The question is which strain along [010] under uniaxial stress brings the minimum direct gap of K2NaGaP2 (Ibam) to 1.26 eV, within 0.01 eV. Calculations with PBE in VASP answer it. The available settings are -3, -1.5, 0, +1.5 and +3 %. No others can be run.

First setting: 0 %. Result: 1.31 eV.

The result lies above the target. With one point, the trend is unknown. The next run, at +1.5 %, gives 1.26 eV.

The result lies within the tolerance. No further runs are needed.